# Search over biaxial strain in the (0001) plane for the maximum zone-centre phonon frequency without LO shift of SrPtSb (P-6m2)

The aim is the biaxial strain in the (0001) plane at which SrPtSb (P-6m2) has a maximum zone-centre phonon frequency without LO shift of 168 cm⁻¹, within 1 cm⁻¹. Runs with PET-OMat-S in UPET 0.3.1 are used to find it. The available settings are limited to -0.75, 0, +0.75 and +1.5 %.

The search starts at 0 %, which gives 176 cm⁻¹. Too high, but the direction is not yet known, so the next run is at +0.75 %. It gives 167 cm⁻¹.

The target of 168 cm⁻¹ is met within the tolerance, and the search is complete. By interpolation, the value of exactly 168 cm⁻¹ corresponds to about +0.667 %.